Among 10 crystals that contain gallium, one with a Fermi velocity of 10.026 ×10⁵ m/s, within 0.300 ×10⁵ m/s, is sought. Calculations use WC in FLEUR, one candidate per run. Before the calculations, each structure was relaxed with PBE.

Known mean atomic mass for all candidates is listed below.

| candidate | mean atomic mass (u) |
|---|---|
| AlGaCo2 (P4/mmm) | 53.64 |
| GaPb (I-4m2) | 138.46 |
| LuGa3 (Cu3Au type) | 96.03 |
| Ga2SbAs (P-4m2) | 84.03 |
| MnGaNi2 (Heusler) | 60.51 |
| GaBi (CsCl type) | 139.35 |
| TiGa (P4/mmm) | 58.80 |
| Zr2HfGa (Heusler) | 107.67 |
| TaGa (P4/mmm) | 125.34 |
| GaAs (NiAs type) | 72.32 |

Earlier results for crystals that contain gallium mostly pair a higher mean atomic mass with a higher Fermi velocity. The next candidate is chosen on that basis.

1. First run: AlGaCo2, giving 2.534 ×10⁵ m/s.
2. TaGa follows, chosen for its higher mean atomic mass of 125.34 u. Result: 6.105 ×10⁵ m/s.
3. The value is too low. GaBi, whose mean atomic mass is higher at 139.35 u, gives 11.598 ×10⁵ m/s.
4. Estimating linearly, the target corresponds to a mean atomic mass of about 135.34 u. GaPb, at 138.46 u, is run next and gives 10.202 ×10⁵ m/s.

The result lies within the tolerance, so the search stops at this crystal.